# Screening crystals that contain lead by band gap

We want to find, among 11 crystals that contain lead, a crystal whose band gap is 3.356 eV, allowing 0.090 eV. The band gap is calculated for one candidate after another with RPBE in GPAW. The geometry of each crystal comes from an earlier relaxation with PBEsol.

We already know the mean atomic mass of all candidates, as follows.

\begin{tabular}{lrr}
\hline
candidate & structure & mean atomic mass (u) \\
\hline
Zr2SnPbO6 & P4/mmm & 60.44 \\
ScNbPb2O6 & P4/mmm & 64.83 \\
CaPb & P4/mmm & 123.64 \\
TiSnPbC & P3m1 & 96.45 \\
CoPb2N2 & I4/mmm & 100.27 \\
Ge2Pb4TeSe4S & Amm2 & 120.80 \\
CdPbTe2 & R3m & 143.70 \\
PbZrO3 & P4mm & 69.28 \\
GeSnPb3C3 & Pm & 106.12 \\
GaAu4Pb & R3 & 177.47 \\
CaZr2PbO6 & Amm2 & 52.57 \\
\hline
\end{tabular}

Earlier results for crystals that contain lead show that those with a higher mean atomic mass mostly have a smaller band gap, and this guides the choice.

1. The first candidate is CoPb2N2, and its band gap comes out as 0.000 eV.
2. Too low. The next candidate, CaZr2PbO6, has a lower mean atomic mass of 52.57 u and gives 3.318 eV.

So this is the crystal in question, and no further candidates need to be checked.